Target: a maximum zone-centre phonon frequency without LO shift of 373.9 cm⁻¹ ± 20.0 cm⁻¹, sought among 8 crystals that contain germanium. Each candidate is a separate r2SCAN calculation in the unnamed code. Earlier calculations give the following values of mean nearest-neighbour distance for the candidates:

```
candidate,mean nearest-neighbour distance (Å)
WMoSi2Ge2 (P4mm),2.618
Sr2CaGa3Ge3H3 (R3),2.097
Zr2SiGeO8 (I-4),1.782
IrGe (C2/m),2.498
Si4GeC3 (P-43m),1.995
ZnCuAgGeS4 (I-4),2.304
CuGeAsSe (R3m),2.366
GeSn3 (P-4m2),2.723
```

Earlier work on crystals that contain germanium suggests that their mean nearest-neighbour distances and maximum zone-centre phonon frequencies without LO shift mostly move in opposite directions, a larger mean nearest-neighbour distance going with a lower maximum zone-centre phonon frequency without LO shift. That guided the selection here.

Starting with GeSn3, the calculated maximum zone-centre phonon frequency without LO shift is 213.8 cm⁻¹.

As the result falls short of the target, the next candidate has a smaller mean nearest-neighbour distance. WMoSi2Ge2 (2.618 Å) yields 382.5 cm⁻¹.

As this is close enough to the target of 373.9 cm⁻¹, no further crystals were examined.